At which pressure the lattice parameter a of NaAu2Br2Cl (P3m1) reaches 4.199 Å, within 0.004 Å, is determined below by a series of PBE calculations in Quantum ESPRESSO. The available runs are restricted to the settings 0, 0.5, 1 and 2 GPa.

The initial run is made at 0 GPa and gives 4.227 Å. As the current value is too high and pressure usually shortens the lattice parameters, the search moves to 0.5 GPa. The result there is 4.200 Å. This lies within the tolerance, and the search is complete after two runs.